It is to be determined at which share of Ge replaced by Si the volume per atom of SrGaGeH (P3m1) reaches 18.39 Å³, within 0.03 Å³. This is answered by calculations with PET-OMAD-S in UPET. Runs are restricted to the settings 0, 33.3, 66.7 and 100 %.

Starting at 100 %, the first result is 18.04 Å³. Because the first run was placed at the end of the available range and its value was too low, the search is restricted to the settings on one side. The next run uses 66.7 %, and 18.21 Å³ is obtained. From a linear estimate based on the last two results, the target is expected near 31 %. The closest setting that can be used is 33.3 %, where 18.38 Å³ is obtained. At 33.3 %, the calculated value of 18.38 Å³ is sufficiently close to the target, so no further runs are needed.